The pressure is sought at which the lattice parameter a of Fe5Ni2Pt3 (P4/mmm) reaches 2.6724 Å, within 0.0020 Å. This is answered by calculations with MACE-MPA-0 in MACE. Calculations can be carried out at 0, 2.5, 5 and 10 GPa, and at no other settings.

At 10 GPa, a first value of 2.6504 Å is obtained. 2.5 GPa is chosen next. The reason is that the current value is too low and pressure usually shortens the lattice parameters. The run at 2.5 GPa gives 2.6846 Å. From a linear estimate, the target is expected near 5.2 GPa. So 5 GPa is used, as the closest setting. The result is 2.6726 Å. With this, the tolerance is met after three runs. No further runs are made.